At which pressure does the volume per atom of PtSn3Se2S6 (Cm) reach 22.7 Å³, within 0.1 Å³? Calculations with r2SCAN+D3(BJ) in VASP 6.6.1 answer this. Only the settings 0, 1, 2 and 3 GPa are available for calculation.

The search opens at 2 GPa with a result of 21.4 Å³.

The current value is too low. It is known that pressure lowers the volume per atom, so the search shifts to 0 GPa and finds 22.7 Å³. That meets the target of 22.7 Å³ within the tolerance, so no further runs are needed.